# Selection among crystals that contain sulfur by minimum direct gap

This search looks for a crystal with a minimum direct gap of 0.82 eV, within 0.09 eV, among 11 crystals that contain sulfur. Each candidate is calculated separately with mBEEF as implemented in VASP 6.6.1. The formation energy of each candidate is known from earlier calculations and is listed below.

| candidate | structure | formation energy (eV/atom) |
|---|---|---|
| CdWS4 | I4_1/a | −0.47 |
| CdZnS2 | I-42d | −0.82 |
| ZnAlPS | R3m | −0.84 |
| Al2CS | P-4m2 | −0.70 |
| Ba2MgS3 | P-3m1 | −2.00 |
| ZnAlSbS | R3m | −0.52 |
| MgCu2SiS4 | I-42m | −0.81 |
| MgZnS2 | I-42d | −1.26 |
| CaWS4 | I4_1/a | −0.99 |
| PbSeS | P4/mbm | −0.27 |
| AlAuS2 | P6_3/mmc | −0.84 |

Earlier results show that for crystals that contain sulfur the minimum direct gap is mostly smaller when the formation energy is higher. The choice of candidates follows this trend. Starting with MgZnS2, the calculated minimum direct gap is 3.69 eV. This is above the target, so a crystal with a higher formation energy is taken next: PbSeS, with a formation energy of −0.27 eV/atom. It gives 0.85 eV. The result agrees with the target of 0.82 eV within the tolerance, and this crystal is therefore the one that was sought.